Calculations with PBEsol in GPAW are used to find the pressure for which Ti3VN4 (Pm-3m) attains a maximum atomic spin moment of 0.45 μB, to within 0.01 μB. The settings considered here are restricted to 0, 2.5, 5 and 10 GPa.

An initial run is made at 0 GPa and results in 0.54 μB. Since the result at the outermost setting already exceeded the target, only settings on one side were left. The calculation was then repeated with 5 GPa, which gave 0.49 μB. From a straight line through the two most recent results, the target is expected at about 9.0 GPa. The run is made at 10 GPa, the nearest available setting, and gives 0.45 μB. The result is therefore sufficiently close to the target of 0.45 μB, and no further runs were needed.